Searching among crystals that contain strontium for a crystal with a set Young's modulus

Using PET-OMat-S in UPET 0.3.1, I calculate the Young's modulus of 10 crystals that contain strontium one at a time until one reaches 57.49 GPa within 8.00 GPa.

Earlier calculations provide the volume per atom for all candidates, as follows.

| candidate | structure | volume per atom (Å³) |
|---|---|---|
| BaSrHf2O6 | Fm-3m | 14.506 |
| SrAlGaSe4 | P4/nbm | 27.778 |
| SrLaPd4Ge4 | P4/mmm | 20.144 |
| Sr2ZrHfO6 | P4/mmm | 14.355 |
| SrAg2S2 | I4_1/amd | 24.495 |
| BaSrVSbO6 | F-43m | 13.473 |
| Sr2Au3PdGe4 | Ibam | 21.711 |
| SrMn2O4 | I4_1/a | 13.300 |
| SrZn3Ga | I4mm | 20.890 |
| Sr2MnFeO6 | P4/mmm | 11.813 |

In earlier results for crystals that contain strontium, the Young's modulus mostly went down when the volume per atom went up. This guides the search.

1. For SrMn2O4, the first candidate, the Young's modulus comes out as 101.93 GPa.
2. The result is above the target. Next is BaSrHf2O6, with a larger volume per atom of 14.506 Å³, which gives 247.13 GPa.
3. The result for BaSrHf2O6 moved away from the target, against the rule of thumb, so the volume per atom is not all that counts. I continue the search. Since the value is too high, we choose SrAg2S2, with a larger volume per atom of 24.495 Å³. The calculation gives 40.99 GPa.
4. Below the target. A crystal with a smaller volume per atom comes next, Sr2Au3PdGe4 with 21.711 Å³, giving 59.88 GPa.

With this crystal the search is complete after four runs.